## Which strain along [0001] under uniaxial stress gives InNi (P6/mmm) the wanted density

I want the strain along [0001] under uniaxial stress at which InNi (P6/mmm) has a density of 8.00 g/cm³, to within 0.01 g/cm³. To find it, I run PBE calculations in SIESTA 5.4.2. Runs are only possible at -1.2, 0, +1.2 and +2.4 %.

A first run at 0 % yields 8.09 g/cm³. So far the value is too high. From physics, stretching a crystal usually lowers its density. I therefore continue with +2.4 %, and the result is 7.98 g/cm³. The target lies between the results at 0 % and +2.4 %, so I try +1.2 %, which lies between them. It gives 8.04 g/cm³. No setting meets the tolerance. +1.2 % and +2.4 % are neighbours and bracket the target of 8.00 g/cm³, yet both miss it. I take +2.4 % as the closest, with 7.98 g/cm³, and note that linear interpolation puts the target at about +2.0 %.